### Identification of a crystal with a target transverse speed of sound among crystals with the cubic perovskite structure that contain oxygen

Which of 9 crystals with the cubic perovskite structure that contain oxygen has a transverse speed of sound of 3.874 km/s, within 0.040 km/s, was determined by calculating the transverse speed of sound of the candidates one by one with PET-OMat-S in UPET 0.3.1. The following table gives the known mean atomic mass for each candidate.

| candidate | mean atomic mass (u) |
|---|---|
| ScAlO3 | 23.99 |
| KTaO3 | 53.61 |
| BaTiO3 | 46.64 |
| LiTaO3 | 47.18 |
| NbPbO3 | 69.62 |
| NaTaO3 | 50.39 |
| VAlO3 | 25.18 |
| SrNbO3 | 45.70 |
| BaZrO3 | 55.31 |

The choice of the next candidate was based on earlier results for crystals with the cubic perovskite structure that contain oxygen, according to which a higher mean atomic mass is mostly accompanied by a lower transverse speed of sound.

The first candidate was KTaO3, for which a transverse speed of sound of 4.212 km/s was obtained.

The value being above the target, the next candidate was BaZrO3, which has a higher mean atomic mass (55.31 u). It gave 3.890 km/s.

Since this result lies within the tolerance, the search was concluded with this crystal.